In this part I wanted to find out at which pressure the volume per atom of Zn4SeS3 (P-43m) reaches 19.7 Å³, within 0.2 Å³. To answer this I ran calculations with PBE+U in Quantum ESPRESSO. The settings available to me were 0, 5, 10 and 15 GPa, and no others.

The first calculation was at 15 GPa, and the result was 18.0 Å³.

The value so far was too low. Since pressure lowers the volume per atom, I moved to 5 GPa, which gave 19.8 Å³.

Since this lies within the tolerance, I took it as the final result and stopped.

Between the runs, the value should pass exactly 19.7 Å³ at about 5.56 GPa, according to an interpolation.